### Which biaxial strain in the (010) plane gives Si2N2O (Cmc2_1) the wanted minimum direct gap

Finding the biaxial strain in the (010) plane at which the minimum direct gap of Si2N2O (Cmc2_1) is 5.73 eV, within 0.05 eV, took several r2SCAN calculations in VASP 6.6.1, which I describe below. For the structures, I took the ones previously relaxed with PBE. Runs are possible only at -3, -1.5, 0, +1.5 and +3 %, so that is the set of settings to choose from.

The first run, at 0 %, gave 5.44 eV. Since the result was too low and one point alone gives no direction, I added a run at +1.5 %, which came out at 5.17 eV. Drawing a straight line through the last two results puts the target at roughly -1.6 %. The closest setting I could use was -1.5 %, and there the result was 5.70 eV. Since this lies within the tolerance, the search was complete after three runs.